**Biaxial strain in the (010) plane needed to reach a target minimum direct gap in SnSiO4 (Cmmm)**

We look for the biaxial strain in the (010) plane at which the minimum direct gap of SnSiO4 (Cmmm) equals 2.348 eV, allowing a tolerance of 0.040 eV. The answer comes from calculations with PBEsol in VASP 6.6.1. Keep in mind that runs exist only for -1.2, 0, +1.2 and +2.4 %, so the answer must be one of these settings.

The search starts at 0 %, and the value there is 2.071 eV. Too low so far. A second point is needed to see the direction, and the run at +1.2 % gives 1.777 eV. A linear estimate from the last two results puts the target near -1.1 %. We run the closest available setting, -1.2 %, and obtain 2.369 eV. Since this lies within the tolerance, the search is finished.

Each run mentioned above appears in the table below, listed in the order of execution.

| strain (%) | minimum direct gap (eV) |
|---|---|
| 0 | 2.071 |
| 1.2 | 1.777 |
| -1.2 | 2.369 |